Using r2SCAN in VASP, candidates from 9 antimony-doped crystals are calculated in turn to find a change in volume per atom of 2.060 %, within 0.100 %. Each candidate and its distance to the site's neighbours, computed earlier:

```
candidate   crystal structure                      defect  mean distance to neighbours (Å)
Ag2Te                  P2_1/c  Sb-doped, cell of 24 atoms                           2.8943
Mg2Pb4SeS5               P3m1  Sb-doped, cell of 36 atoms                           2.8751
RbNiCl3              P6_3/mmc  Sb-doped, cell of 30 atoms                           2.6287
LaRuSi                 P4/nmm  Sb-doped, cell of 24 atoms                           2.6672
Si3Ge3C2                 P3m1  Sb-doped, cell of 32 atoms                           2.4922
MgTe                 wurtzite  Sb-doped, cell of 36 atoms                           2.8202
Si3GeSnC3                P3m1  Sb-doped, cell of 32 atoms                           2.6599
La2BiO2                I4/mmm  Sb-doped, cell of 25 atoms                           3.9338
Zn5CdSe3S3               P3m1  Sb-doped, cell of 36 atoms                           2.5705
```

Among antimony-doped crystals, a larger distance to the site's neighbours has mostly gone with a smaller change in volume per atom in earlier results, so that guides which candidate to try.

First candidate: Sb-doped La2BiO2, with a change in volume per atom of -0.480 %. To raise the result, the next crystal has a smaller distance to the site's neighbours: Sb-doped Ag2Te, at 2.8943 Å. Its calculation gives -0.994 %. For Sb-doped Ag2Te the value moved away from the target, against the rule of thumb. The distance to the site's neighbours alone does not decide, and the search continues. Since the value is too low, Sb-doped Si3Ge3C2 is tried next for its smaller distance to the site's neighbours of 2.4922 Å. It gives 2.236 %. Following a straight line through the last two results, a distance to the site's neighbours of about 2.5141 Å should fit. Sb-doped Zn5CdSe3S3, with 2.5705 Å, is the nearest remaining and gives 2.091 %. Sb-doped Zn5CdSe3S3 meets the target with 2.091 %, after four runs.